We want a volume per atom of 20.14 Å³ for ZnAg2SiS4 (I-4), within 0.03 Å³. The setting to change is the biaxial strain in the (001) plane. All runs are r2SCAN calculations in VASP. Only a fixed set of settings can be used. These are -4.5, -3, -1.5 and 0 %.

The first run, at 0 %, gives 20.73 Å³.

From physics we know that stretching a crystal usually gives it more volume. The current value is too high, so we move to -3 %. The result is 20.36 Å³.

A linear estimate puts the target at about -4.8 %. We choose the nearest setting, -4.5 %. The run gives 20.15 Å³.

The value matches 20.14 Å³ within the tolerance, and no further run is needed.